Goal: find one of 13 crystals of space group P-42_1m with a formation energy of -1.61 eV/atom, within 0.10 eV/atom. Candidates are calculated one by one with PBEsol in Quantum ESPRESSO. The table lists the mean atomic mass of each candidate. These values are already known.

| candidate | mean atomic mass (u) |
|---|---|
| ZrHfN | 95 |
| MgTa2O6 | 54 |
| CrWO4 | 50 |
| HfTiO4 | 48 |
| TiAg4Se2S2 | 78 |
| Ag4GeSe2S2 | 81 |
| NbWO4 | 57 |
| TiRuO4 | 35 |
| NaSn5 | 103 |
| IrWO4 | 73 |
| TaMoO4 | 57 |
| RuWO4 | 58 |
| VGeO4 | 31 |

The search relies on a rule for crystals of space group P-42_1m. From earlier results, those with a higher mean atomic mass mostly show a higher formation energy.

The search begins with HfTiO4, which gives -3.35 eV/atom. This is too low. So a crystal with a higher mean atomic mass is next: TiAg4Se2S2, with 78 u. It gives -0.43 eV/atom. Linear estimate: a mean atomic mass of about 66 u. Nearest remaining candidate: IrWO4 (73 u). Result: -1.39 eV/atom. Too high. We pick a candidate with a lower mean atomic mass, RuWO4 (58 u). The result is -1.67 eV/atom. This crystal is the match. The search took four runs.